Matching a target mean nearest-neighbour distance within crystals that contain beryllium

To find a crystal among 11 crystals that contain beryllium with a mean nearest-neighbour distance of 1.68 Å to within 0.03 Å, sequential MACE-MPA-0 calculations were carried out in MACE.

The mean atomic mass, already known for every candidate, is listed in the following table.

| candidate | structure | mean atomic mass (u) |
|---|---|---|
| MgBe3O4 | P3m1 | 14.42 |
| ZnBeSi2As4 | I-42m | 53.78 |
| CrBeN2 | P6_3/mmc | 22.26 |
| Be3HgO4 | Amm2 | 36.45 |
| TaVBe2C2 | P-6m2 | 45.66 |
| MgBe3Te2S2 | R3m | 46.33 |
| Mg2ZnBeTe4 | R3m | 79.18 |
| ZnBeS2 | P3m1 | 34.63 |
| Be2Ge | antifluorite | 30.22 |
| TiBeCo2 | Heusler | 43.69 |
| Zn2BeSeS2 | Imm2 | 47.14 |

Among crystals that contain beryllium, a higher mean atomic mass had mostly gone with a larger mean nearest-neighbour distance in earlier results, and this was used to select the next candidate.

For TiBeCo2, calculated first, the mean nearest-neighbour distance came out as 2.42 Å. This result was too high, so a crystal with a lower mean atomic mass was taken next: MgBe3O4, with 14.42 u, gave 1.67 Å. This crystal was accordingly the one sought, and no further candidates were examined after two runs.